## Finding the biaxial strain in the (001) plane that gives W3MoO12 (P4) a chosen minimum direct gap

This section looks for the biaxial strain in the (001) plane at which the minimum direct gap of W3MoO12 (P4) comes to 2.40 eV (to within 0.01 eV). The calculations use HSE06@PBE in GPAW 26.7.0. The calculations use structures that had previously been relaxed with PBEsol. The choice of settings is limited to -1.5, -1, -0.5 and 0 %, and no further values can be calculated.

A first calculation at 0 % yields 2.35 eV. With the first run already at an end of the range and its value too low, there was just one direction left to go. Moving that way to -0.5 % gave 2.41 eV. The result falls within the tolerance, so no further runs are needed. In all, two runs were made. To reach 2.40 eV exactly, interpolation between the runs suggests a setting of about -0.417 %.